**Screening crystals of space group C2 that contain selenium for a target maximum zone-centre phonon frequency without LO shift**

To find which of 14 crystals of space group C2 that contain selenium came to a maximum zone-centre phonon frequency without LO shift of 223.5 cm⁻¹, within 9.0 cm⁻¹, candidates were calculated singly in UPET 0.3.1 with PET-OMat-S. The following table gives the known mean atomic mass of each candidate.

| candidate | mean atomic mass (u) |
|---|---|
| MgAl2Se2S2 | 43 |
| V2MnCuSe7 | 70 |
| MgIn2Se2S2 | 68 |
| ZnHg2Se3 | 117 |
| TiSn3Se2S6 | 63 |
| Ga4FeAgSe8 | 77 |
| Cu2B2SeS3 | 40 |
| Sc2Cu2SeS3 | 49 |
| CdAg2SiSe2S2 | 72 |
| Al2GaIn5Se8 | 83 |
| Zn4Hg2Te4SeS | 107 |
| In2Cu2SeS3 | 66 |
| K2Hg3Ge2Se8 | 97 |
| Mg4Hg2Te4SeS | 93 |

In earlier results for crystals of space group C2 that contain selenium, those with a higher mean atomic mass tended to have a lower maximum zone-centre phonon frequency without LO shift. Candidates were chosen with this in mind.

First, Sc2Cu2SeS3 was taken, giving a maximum zone-centre phonon frequency without LO shift of 342.4 cm⁻¹.

The value lay above the target, so Ga4FeAgSe8, with a higher mean atomic mass (77 u), followed. It gave 256.7 cm⁻¹.

Since the value exceeded the target, the next candidate was Al2GaIn5Se8, with a higher mean atomic mass of 83 u. Its result was 351.8 cm⁻¹.

For Al2GaIn5Se8, the result departed from the target in spite of its mean atomic mass, so the rule of thumb did not fully hold. To bring the value down, Zn4Hg2Te4SeS was calculated next, its mean atomic mass being 107 u and thus higher. The result was 239.2 cm⁻¹.

From the last two results, a straight line gave a mean atomic mass of about 110 u for the target. ZnHg2Se3, at 117 u, was the nearest remaining crystal and gave 225.1 cm⁻¹.

The search ended here, since this was the crystal that had been sought.